## Matching a required mean nearest-neighbour distance among crystals that contain tin

Which of 12 crystals that contain tin has a mean nearest-neighbour distance of 2.1929 Å, within 0.0300 Å? The mean nearest-neighbour distance is calculated with PBE in VASP 6.6.1, one candidate at a time. The mean atomic mass of the candidates, known in advance, is listed below.

\begin{tabular}{lrr}
\hline
candidate & structure & mean atomic mass (u) \\
\hline
HfGeSn2N4 & Cm & 68 \\
KLaSn2O6 & Pmm2 & 51 \\
CsRbSnBr2Cl4 & I-4m2 & 71 \\
SnC & rock salt & 65 \\
HfSnO4 & I4\_1/a & 60 \\
In3Ag2AuSn2 & Pm & 124 \\
MgSnN2 & Ima2 & 43 \\
SnTe & WC type & 123 \\
CuAgSnBi & Pmm2 & 125 \\
ZnSn2O3 & Immm & 58 \\
Mg2CdSnO4 & P4mm & 43 \\
TiSnPb2O6 & Amm2 & 68 \\
\hline
\end{tabular}

The search is guided by a trend seen in earlier results for crystals that contain tin: where the mean atomic mass is higher, the mean nearest-neighbour distance is mostly larger as well.

First comes CuAgSnBi. Its mean nearest-neighbour distance is 2.7194 Å. Too high, so the search moves to a lower mean atomic mass. The choice is CsRbSnBr2Cl4, with 71 u, which gives 2.8121 Å. The result for CsRbSnBr2Cl4 moved away from the target, against the rule of thumb, so the mean atomic mass is not all that counts. Since the value lies above the target, MgSnN2 is chosen next for its lower mean atomic mass of 43 u. It yields 2.0338 Å. The last two results, joined by a straight line, call for a mean atomic mass near 49 u. Among those left, KLaSn2O6 (51 u) is closest. It gives 2.2060 Å. The result lies within the tolerance, so this crystal is the one sought. The search took four runs.